Target minimum direct gap for RbCl (CsCl type): scan of strain along [110] under uniaxial stress

The minimum direct gap of RbCl (CsCl type) is to reach 4.71 eV within 0.01 eV. The strain along [110] under uniaxial stress needed is found by calculations with LDA (VWN) in FLEUR. Structures were relaxed beforehand with PBEsol. Calculations can be run at 0, +1.2, +2.4 and +3.6 % and at no other settings.

At +3.6 %: 4.67 eV. Since the first run, at an extreme setting, fell short, the remaining candidates all lie on one side. +2.4 % gives 4.71 eV. The search is complete after two runs, as this result lies within tolerance.